Here we search among 11 crystals that contain nickel for a crystal with a Fermi velocity of 4.4 ×10⁵ m/s, give or take 0.2 ×10⁵ m/s. Each candidate is calculated separately with PBEsol in VASP. The table below lists the volume per atom of all candidates, taken from calculations done earlier.

```
candidate              volume per atom (Å³)
MgNiBi (half-Heusler)                19.661
CoNiMo2 (Pmmm)                       12.610
Fe2NiPt (R-3m)                       12.349
NiCu2Ru (I4/mmm)                     11.791
TaNi (P4/nmm)                        14.071
Hf2MnNi (P4/mmm)                     15.219
Co2NiAg (R3m)                        12.063
NiAg (I4_1/amd)                      13.455
NiPdSn2 (P-3m1)                      18.224
Hf2NiIr (P4/mmm)                     16.165
FeCoNi2 (P4mm)                       10.574
```

Earlier results for crystals that contain nickel show that those with a larger volume per atom mostly have a higher Fermi velocity as well, and we can use this to guide our choice. A first calculation for Fe2NiPt gives 3.5 ×10⁵ m/s. That falls short of the target, so we move to a larger volume per atom and calculate TaNi (14.071 Å³). The result is 4.3 ×10⁵ m/s. Since this result falls within the tolerance, we have found the crystal that matches 4.4 ×10⁵ m/s, after two runs.